Among 11 crystals that contain bismuth, a crystal is sought whose longitudinal speed of sound equals 7.14 km/s, within 0.10 km/s. Each candidate is calculated in turn with PBEsol in VASP.

Each candidate's volume per atom, from earlier calculations, appears in the table below.

\begin{tabular}{lr}
\hline
candidate & volume per atom (Å³) \\
\hline
B6Bi (R-3m) & 10.630 \\
CsBiS2 (R-3m) & 29.668 \\
Sr2BiSbO6 (C2/m) & 14.726 \\
Na3BiSe4 (I-43m) & 25.661 \\
LiBiO3 (R3c) & 11.637 \\
Y3ScNi4Bi4 (P-43m) & 21.229 \\
LiBi (P4/mmm) & 22.985 \\
MgNiBi (half-Heusler) & 19.661 \\
BiO2 (C2/c) & 14.121 \\
Sr5CaBi2N2 (I4/mmm) & 26.949 \\
TiCoBi (half-Heusler) & 17.544 \\
\hline
\end{tabular}

Among crystals that contain bismuth, a larger volume per atom has mostly gone with a lower longitudinal speed of sound in earlier results. The choice of candidate follows this.

The search starts with LiBi, whose longitudinal speed of sound is found to be 2.73 km/s. The value is below the target. Moving to a smaller volume per atom, the search turns to B6Bi (10.630 Å³), which gives 7.20 km/s. This crystal is therefore the one sought, and the search ends.